## Which of the crystals of four elements has the wanted effective electron mass

Calculations with PBEsol in VASP, one candidate at a time, should find which of 16 crystals of four elements has an effective electron mass of 0.478 mₑ within 0.030 mₑ. Earlier calculations give the band gap of each candidate, as the following table lists.

| candidate | structure | band gap (eV) |
|---|---|---|
| BaSc2Si2O8 | P-3 | 4.541 |
| Sc3Al2BN6 | Amm2 | 0.748 |
| Ti2GeSnO8 | Pmmm | 1.340 |
| ScAl2InN4 | P-42m | 2.311 |
| NaSbSeO | R3m | 1.269 |
| LaY2GaO6 | P3m1 | 2.047 |
| YSc2In2N5 | P1 | 1.384 |
| AlGa4SbAs4 | I-4m2 | 0.336 |
| LaLuSc2O6 | R32 | 3.735 |
| Cd4Pb2Te3Se3 | P3m1 | 0.416 |
| Ga5InAs5P | Cm | 0.384 |
| LuYSc2O6 | P4/mmm | 2.417 |
| Li4SiGeS6 | P1 | 2.605 |
| SrCaTi2O6 | Imm2 | 2.158 |
| MgZnCd2Se4 | Amm2 | 0.969 |
| La2YAlO6 | Amm2 | 2.742 |

To choose among the candidates, the search uses what earlier results show for crystals of four elements, namely that a larger band gap mostly comes with a larger effective electron mass. We begin with AlGa4SbAs4 and obtain 0.029 mₑ. The result lies below the target. We therefore turn to LaY2GaO6, whose band gap of 2.047 eV is larger, and obtain 0.638 mₑ. A linear estimate gives a band gap of about 1.597 eV. YSc2In2N5 comes nearest among the remaining candidates, with 1.384 eV, and its result is 0.465 mₑ. This crystal is therefore the one the search looks for.